**Searching crystals of space group P6_3/mmc that contain oxygen for a wanted band gap**

Suppose we want a crystal with a band gap of 1.842 eV, give or take 0.080 eV, among 8 crystals of space group P6_3/mmc that contain oxygen. We calculate the band gap of the candidates one by one with r2SCAN+rVV10, using VASP. The structures themselves come from an earlier relaxation with PBE, not from the method used for the properties. Here are the candidates with their mean atomic mass, which is known in advance.

```
candidate  mean atomic mass (u)
GaInO3                     46.5
YAlO3                      32.8
NaNbO2                     37.0
YScO3                      36.4
AlInO3                     38.0
ScBiO3                     60.4
YCuO2                      46.1
InCuO2                     52.6
```

A useful guide here comes from earlier results for crystals of space group P6_3/mmc that contain oxygen. In these, a higher mean atomic mass is mostly found together with a smaller band gap, and we chose candidates accordingly. First we calculate YCuO2, which gives 2.906 eV. Since we are above the target, we look for a higher mean atomic mass. For InCuO2 it is 52.6 u, and the result is 0.477 eV. From a linear estimate based on the last two results, a mean atomic mass of about 48.9 u should reach the target. The best match left is GaInO3, at 46.5 u, which gives 1.836 eV. This crystal is therefore the one we set out to find, with 1.842 eV as the target, and no further candidates needed checking.